## Finding the biaxial strain in the (001) plane that gives SrCaTi2O6 (Cmcm) a chosen density

For SrCaTi2O6 (Cmcm), I searched for the biaxial strain in the (001) plane that gives a density of 4.487 g/cm³ within 0.007 g/cm³, using calculations with rigid-ion Morse in LAMMPS. My calculations are limited to the settings -1, 0, +1 and +2 %.

I began with a run at 0 %, which gave 4.538 g/cm³. The value so far was too high. Since stretching a crystal usually lowers its density, I moved to +1 %, which gave 4.490 g/cm³. That is close enough to the target of 4.487 g/cm³, and the search ended after two runs.